The question addressed here is at which pressure the minimum direct gap of Cd4SeS3 (Cm) comes to 0.958 eV, allowing a deviation of 0.010 eV. Calculations with PBE, run in GPAW 26.7.0, are used to answer it. The settings available for runs are 0, 2, 4 and 6 GPa, and each run uses exactly one of them.

The initial run is made at 0 GPa and gives 0.878 eV. The search began at one end of the settings, where the result turned out too low. Only one direction was left open after that, and the following run, at 4 GPa, gave 1.022 eV. According to a linear estimate based on the last two runs, the target is reached at about 2.2 GPa. The nearest available setting is 2 GPa, where the result is 0.956 eV. The result falls within the tolerance around the target 0.958 eV, which ended the search after three runs.